This search covers 12 films with (0001) faces. The target is a work function of 2.09 eV, within 0.06 eV, calculated with PBE in VASP 6.6.1 for one candidate at a time. From earlier calculations, the candidates have the following values of mean nearest-neighbour distance.

<table>
<tr><th>candidate</th><th>crystal structure</th><th>film</th><th>mean nearest-neighbour distance (Å)</th></tr>
<tr><td>Cu5Ag2(0001)</td><td>–</td><td>15 Å, Ag at the surface</td><td>2.5635</td></tr>
<tr><td>Ge4Br(0001)</td><td>–</td><td>13 Å, H-capped, Br at the surface</td><td>2.4275</td></tr>
<tr><td>Ag3As(0001)</td><td>P6_3/mmc</td><td>4.8 Å</td><td>2.8707</td></tr>
<tr><td>Ag(0001)</td><td>hcp</td><td>12.1 Å</td><td>2.9214</td></tr>
<tr><td>WSn2(0001)</td><td>P6_222</td><td>5.0 Å</td><td>2.7722</td></tr>
<tr><td>MgAl2(0001)</td><td>CdI2 type</td><td>14.3 Å</td><td>2.9393</td></tr>
<tr><td>Co5Ag2(0001)</td><td>–</td><td>14 Å, Ag at the surface</td><td>2.4526</td></tr>
<tr><td>Co(0001)</td><td>–</td><td>14 Å, Co at the surface</td><td>2.4437</td></tr>
<tr><td>GaMoSi(0001)</td><td>P3_212</td><td>11.0 Å</td><td>2.5731</td></tr>
<tr><td>Sc(0001)</td><td>hcp</td><td>5.2 Å</td><td>3.0459</td></tr>
<tr><td>TiTa(0001)</td><td>–</td><td>9 Å, Ta at the surface</td><td>2.8753</td></tr>
<tr><td>Cs(0001)</td><td>hcp</td><td>13.2 Å</td><td>5.4548</td></tr>
</table>

Earlier results for films with (0001) faces show that those with a larger mean nearest-neighbour distance mostly have a smaller work function. This guides the choice of candidates.

First, Ag(0001) is calculated, giving 4.41 eV.

As the value is above the target, Cs(0001) is tried next, having a larger mean nearest-neighbour distance (5.4548 Å). It yields 2.11 eV.

This crystal is the one sought, and the search ends here.